## Setting the density of BaSrHN (Cm) through the biaxial strain in the (010) plane

For BaSrHN (Cm), the biaxial strain in the (010) plane is sought at which the density equals 4.933 g/cm³ within a tolerance of 0.010 g/cm³. The calculations use PBEsol in VASP 6.6.1. At settings other than -2, -1, 0, +1 and +2 %, no runs could be done.

A first run is made at 0 %. It gives 4.890 g/cm³. It is known that stretching a crystal usually lowers its density. With the current value too low, the search therefore moves to −1 %, where the result is 4.961 g/cm³. The settings −1 % and 0 % are adjacent, and the target of 4.933 g/cm³ lies between their results, but neither result falls within the tolerance. The closer of the two is −1 %, with 4.961 g/cm³. Linear interpolation between them reaches the target at about −0.6 %.